Tuning the maximum zone-centre phonon frequency without LO shift of HfSiO4 (I4_1/amd) by biaxial strain in the (001) plane

This search aimed to find the biaxial strain in the (001) plane that brings the maximum zone-centre phonon frequency without LO shift of HfSiO4 (I4_1/amd) to 993.56 cm⁻¹, within 2.00 cm⁻¹. All runs used PBEsol in the unnamed plane-wave code. The possible settings were 0, +1, +2 and +3 %, and runs were restricted to these.

A first run was made at 0 % and gave 1006.87 cm⁻¹. After the first run at the end of the range gave too high a value, the only settings left were on one side of it. We ran +1 % next. The result was 993.55 cm⁻¹. It lay within the tolerance, and the search stopped there.